**Determination of the pressure at which Sc2InN3 (P-3m1) attains a target density**

It was to be determined at which pressure the density of Sc2InN3 (P-3m1) comes to 5.73 g/cm³ within 0.01 g/cm³. Calculations were performed with UPET at the PET-OMat-S level. No runs can be carried out except at 0, 1.5, 3 and 4.5 GPa.

Initially, 3 GPa was used, and 5.77 g/cm³ was obtained. So far the result is too high. It is known that pressure raises the density. Accordingly, 0 GPa is chosen as the next setting, and 5.68 g/cm³ is obtained. A straight line through the last two runs reaches the target at about 1.7 GPa. The nearest available setting, 1.5 GPa, was used next and gave 5.73 g/cm³. The target of 5.73 g/cm³ is thus met within the tolerance, and the search is ended after three runs.